Searching crystals of space group R3m for a wanted volume per atom

Among 13 crystals of space group R3m, we looked for one with a volume per atom of 24.194 Å³, within 1.000 Å³. The volume per atom was calculated with optB88-vdW in CP2K 2026.2, candidate by candidate.

We already had the mean atomic mass of all candidates. Here it is.

| candidate | mean atomic mass (u) |
|---|---|
| Sc2GeS4 | 42 |
| GeBiSbS4 | 76 |
| SrPbAsI | 124 |
| Sc2GeTe4 | 96 |
| AlBN2 | 16 |
| MoTe2 | 117 |
| Al3In2As3P2 | 60 |
| HfTaCN | 96 |
| MgSnO3 | 38 |
| SnBiSbTe4 | 137 |
| Ga2In3As5 | 86 |
| AlGa3Sb3P | 79 |
| GaInCdO4 | 52 |

Among crystals of space group R3m, a higher mean atomic mass had mostly gone with a larger volume per atom in earlier results. We used this to choose.

We started with SrPbAsI. It gave 35.895 Å³.

Above the target. A crystal with a lower mean atomic mass was needed. We took GeBiSbS4 (76 u), which gave 23.762 Å³.

That was within the tolerance, so this crystal was the one sought. No more crystals were tried.